### The biaxial strain in the (0001) plane at which ZrTi3N4 (R-3m) reaches a given density

Target: a density of 5.995 g/cm³ for ZrTi3N4 (R-3m), within 0.020 g/cm³. Variable: biaxial strain in the (0001) plane. Method: PET-OMat-S in UPET 0.3.1. Only the following settings are available: -1.5, 0, +1.5 and +3 %.

First run: +3 %, giving 5.690 g/cm³. Because stretching a crystal usually lowers its density and the current value is too low, the next setting to try is +1.5 %. This yields 5.791 g/cm³. Draw a straight line through the last two results. It meets the target at roughly −1.5 %. Next run: −1.5 %, giving 5.996 g/cm³. This lies within the tolerance. The search ends.

The following table gives each run in the order it was made.

```
strain (%)	density (g/cm³)
3	5.690
1.5	5.791
-1.5	5.996
```